Biaxial strain in the (100) plane as a control on the minimum direct gap of AgCNO (Cmcm)

Using r2SCAN+D3(BJ) in the unnamed code, we searched for the biaxial strain in the (100) plane giving a minimum direct gap of 2.702 eV for AgCNO (Cmcm), to within 0.010 eV. Runs were possible only at -2, -1, 0, +1 and +2 %.

We started at 0 %, which gave 2.583 eV.

Too low, with no direction known from one run: the next run was at +2 % and gave 2.381 eV.

A straight line through the last two runs reached the target at about -1.2 %. The nearest available setting was -1 %, which gave 2.677 eV.

The change was in the right direction but too small, so we went on to -2 %, which gave 2.741 eV.

No available setting reached the target of 2.702 eV within the tolerance. It lay between the results for the neighbouring settings -2 % and -1 %, of which -1 % was closer at 2.677 eV. Drawing a straight line between the two gave about -1.4 %.